Target: a transverse strain of -0.235 % for WS2 (P6_3/mmc), within 0.030 %, set by strain along [1-100] under uniaxial stress. Runs use PBE+D3(BJ) in GPAW. Runs can be performed at -1.5, -0.75, +0.75 and +1.5 % and at no other setting.

The search begins at -1.5 %, giving 0.260 %. With the value too high and given that a crystal that is stretched in one direction usually shrinks across it, the next run uses +0.75 %. It gives -0.121 %. A linear estimate from the last two runs puts the target near +1.42 %. The closest setting available is +1.5 %, which gives -0.243 %. The target -0.235 % is met within the tolerance, which ends the search after three runs.